### Finding the biaxial strain in the (111) plane that gives PbSe (rock salt) a target mean nearest-neighbour distance

The study seeks the biaxial strain in the (111) plane at which PbSe (rock salt) has a mean nearest-neighbour distance of 3.075 Å, within 0.002 Å. We run PBEsol in CP2K 2026.2 to find it. Runs are available at -2, -1, 0, +1 and +2 % and at no other setting.

A first calculation at 0 % gives 3.095 Å.

The value so far is too high. Since stretching a crystal usually moves its atoms apart, the search moves to -2 %, which gives 3.076 Å.

With this the search reaches 3.075 Å within the tolerance and stops.